A search of crystals that contain cadmium for a prescribed band gap

Among 9 crystals that contain cadmium, we seek a crystal whose band gap equals 3.431 eV to within 0.080 eV. Candidates are calculated one after the other with HISS, using the unnamed plane-wave code. Structural relaxation preceded the calculations and was carried out with r2SCAN. The table below gives the known mean atomic mass of every candidate.

```
candidate	mean atomic mass (u)
CdSnO3 (R32)	55.82
GaCd2AgSe3S (Cm)	83.92
CdAg2GeSe4 (I-42m)	89.58
CdZnS2 (P-4m2)	60.48
Zn2CdHgS4 (R3m)	71.50
Ga4CdBi4S (R3m)	125.93
CdHg2S3 (Imm2)	101.63
Zn3CdS4 (P-43m)	54.60
CdS (wurtzite)	72.23
```

Earlier results for crystals that contain cadmium show that those with a higher mean atomic mass mostly have a smaller band gap. This guides the choice of the next candidate.

The search begins with Ga4CdBi4S. Its band gap is 0.000 eV.

This is too low, so a crystal with a lower mean atomic mass is taken next: Zn3CdS4, with a mean atomic mass of 54.60 u. It gives 3.456 eV.

The crystal sought has thereby been found, after two runs in total.